## BeCu2GeTe4 (I-4): reaching a target mean nearest-neighbour distance by varying the share of Te replaced by Se

For BeCu2GeTe4 (I-4), we look for the share of Te replaced by Se that brings the mean nearest-neighbour distance to 2.50 Å, allowing a tolerance of 0.01 Å. Each run is an HSE06 calculation in VASP. Calculations can be run only at the settings 0, 25, 50, 75 and 100 %.

We begin at 75 %, which gives 2.33 Å.

This is too low, and a single run does not tell us which way to go, so we make a second run at 50 %. It gives 2.37 Å.

The direction was right, but the target is not yet reached. Going on to 25 %, we obtain 2.39 Å.

Since the last step went the right way without going far enough, we take 0 %, further along. It yields 2.50 Å.

The result is within the tolerance of the target value, so no further runs are needed. In total the search took four runs.

The following table gathers every run discussed so far, listed in the order in which they were performed.

| share replaced (%) | mean nearest-neighbour distance (Å) |
|---|---|
| 75 | 2.33 |
| 50 | 2.37 |
| 25 | 2.39 |
| 0 | 2.50 |